The search covers 14 crystals that contain iodine and seeks a band gap of 3.0 eV, within 0.2 eV. Each step is one PBE0 calculation in PySCF 2.15.1. The geometries come from a prior relaxation with PBEsol.

The table lists the known mean atomic mass of each candidate.

```json
[
  {"candidate": "Au2ICl", "structure": "P3m1", "mean atomic mass (u)": 139},
  {"candidate": "CuI", "structure": "zinc blende", "mean atomic mass (u)": 95},
  {"candidate": "Ca2BiI", "structure": "P3m1", "mean atomic mass (u)": 104},
  {"candidate": "SrCaAsI", "structure": "Pmm2", "mean atomic mass (u)": 82},
  {"candidate": "AgI", "structure": "wurtzite", "mean atomic mass (u)": 117},
  {"candidate": "CsSnI3", "structure": "cubic perovskite", "mean atomic mass (u)": 126},
  {"candidate": "NaI", "structure": "rock salt", "mean atomic mass (u)": 75},
  {"candidate": "Ag2ICl", "structure": "P3m1", "mean atomic mass (u)": 95},
  {"candidate": "LiI", "structure": "rock salt", "mean atomic mass (u)": 67},
  {"candidate": "Ca2PI", "structure": "P3m1", "mean atomic mass (u)": 60},
  {"candidate": "K4ICl3", "structure": "Pm-3m", "mean atomic mass (u)": 49},
  {"candidate": "InI", "structure": "Cmcm", "mean atomic mass (u)": 121},
  {"candidate": "TlI", "structure": "rock salt", "mean atomic mass (u)": 166},
  {"candidate": "KI", "structure": "rock salt", "mean atomic mass (u)": 83}
]
```

In earlier results for crystals that contain iodine, mean atomic masses and band gaps mostly move in opposite directions. A higher mean atomic mass thus suggests a smaller band gap.

1. The search starts with LiI, which gives 6.0 eV.
2. The result is above the target. A higher mean atomic mass is needed, so AgI (117 u) comes next and gives 2.7 eV.
3. The last two results give a linear estimate of about 112 u for the mean atomic mass. Among the rest, Ca2BiI (104 u) is nearest. It gives 2.7 eV.
4. Since the value is too low, the next candidate has a lower mean atomic mass: CuI, with 95 u. Result: 2.9 eV.

That is the crystal we were looking for, found after four runs.